Pd2SiGe (Pmn2_1): adjusting share of Pd replaced by Pt to reach a chosen lattice parameter c

This search fixes the share of Pd replaced by Pt for which Pd2SiGe (Pmn2_1) reaches a lattice parameter c of 6.140 Å, give or take 0.010 Å. Calculations: PBE, CP2K. We can run the calculations only at 0, 25, 50, 75 and 100 %.

The run at 75 % gives 6.099 Å. Below target, direction unknown. Second run at 25 %: 6.195 Å. Drawing a straight line through the last two points puts the target near 54 %. At 50 %, the nearest option, we obtain 6.135 Å. This meets the target of 6.140 Å, so no further runs are needed.

All runs so far appear here in order:

| share replaced (%) | c (Å) |
|---|---|
| 75 | 6.099 |
| 25 | 6.195 |
| 50 | 6.135 |